Selecting a crystal by minimum direct gap from crystals that contain indium

Among 13 crystals that contain indium, which one reaches a minimum direct gap of 2.17 eV within 0.09 eV? LDA calculations in Quantum ESPRESSO test one candidate at a time. Structural relaxation preceded these calculations and used PBEsol. The mean atomic mass of the candidates, known in advance, is listed below.

```
candidate,structure,mean atomic mass (u)
Sc3InN4,P4/mmm,38.21
YAl4InN6,Cm,32.97
Al4InBN6,P3m1,26.47
ScAlIn4N6,P3m1,51.27
AlGaIn2N4,Pm,47.80
AlIn2AsP2,I-4m2,65.58
GaInO3,C2/m,46.51
GaInP2,P3m1,61.62
CaAlInO4,R3m,35.13
AlGaIn2O6,P-6m2,42.23
AlGaIn2S6,P-6m2,51.87
GaInCu2O4,P-3m1,46.95
In2Si2O7,C2/m,36.16
```

Among crystals that contain indium, a higher mean atomic mass has mostly gone with a smaller minimum direct gap in earlier results, and the search uses this as a guide.

First comes AlIn2AsP2. Its minimum direct gap is 0.71 eV. To raise the result, a crystal with a lower mean atomic mass is taken: GaInCu2O4 (46.95 u). Its result is 1.02 eV. The value is too low. With a lower mean atomic mass of 32.97 u, YAl4InN6 is next and gives 2.26 eV. The result lies within the tolerance, so this crystal is the one sought. The search took three runs.